**Selection among crystals of space group C2 by band gap**

Among 15 crystals of space group C2, one with a band gap of 3.113 eV, within 0.200 eV, is sought. Calculations use PBEsol in VASP, one candidate per run.

Mean nearest-neighbour distance for each candidate, from earlier calculations:

```
candidate,mean nearest-neighbour distance (Å)
TiSi2GeO8,1.6523
Ta2NbSi3Ge3,2.5979
TiGe4SnO12,1.7704
KCrSb2S7,2.4470
ZrHfTi2Si6Ge2,2.6001
BaTi2O5,1.9510
Si3SO8,1.6029
Ta4RuOs3,2.6823
In5Sb2As3,2.6778
Sc3InB2N6,1.7319
ZrHf5S2,2.4262
Na5LiBr2Cl4,2.7315
Zn2Al3InSe8,2.4279
YSc2AlN4,2.1533
AgAuSb3,2.7722
```

Earlier results for crystals of space group C2 show that a larger mean nearest-neighbour distance mostly goes with a smaller band gap. This guides the choice among crystals of space group C2.

First run: TiSi2GeO8, giving 4.432 eV.

The result is above the target, so the next candidate has a larger mean nearest-neighbour distance: BaTi2O5, at 1.9510 Å. It gives 2.095 eV.

By a linear estimate from the last two results, the target lies at a mean nearest-neighbour distance near 1.8209 Å. TiGe4SnO12, at 1.7704 Å, is the closest remaining candidate and gives 3.095 eV.

This crystal satisfies the requirement, so no further candidates are checked. Total: three runs.